Which of 12 crystals of space group Amm2 that contain oxygen has a mean nearest-neighbour distance of 2.2139 Å, within 0.0200 Å? The mean nearest-neighbour distance was calculated with PBEsol in VASP 6.6.1, one candidate at a time.

The mean atomic mass of every candidate is already known and is listed below.

```
candidate      mean atomic mass (u)
InAs3Se2O4                    56.15
Ba2ZrTiO6                     50.97
WMoO5                         51.40
MgPbO2                        65.88
MgCo3O4                       33.14
VIn2PO8                       36.63
Ca2TaBiO6                     56.61
SrCaLi4Nb4O14                 31.29
KHf2TiO6                      53.99
Mg2CrMoO8                     27.05
TiSnPb2O6                     67.70
Li8SnPbO8                     28.30
```

Within crystals of space group Amm2 that contain oxygen, the mean atomic mass and the mean nearest-neighbour distance have mostly risen together in earlier results: a higher mean atomic mass, a larger mean nearest-neighbour distance. That helps decide where to look. A first calculation for Ba2ZrTiO6 yields a mean nearest-neighbour distance of 2.1256 Å. The value falls short, which points to a crystal with a higher mean atomic mass. Next is InAs3Se2O4 (56.15 u), giving 2.2130 Å. So this is the crystal we were after, and no further candidates need checking.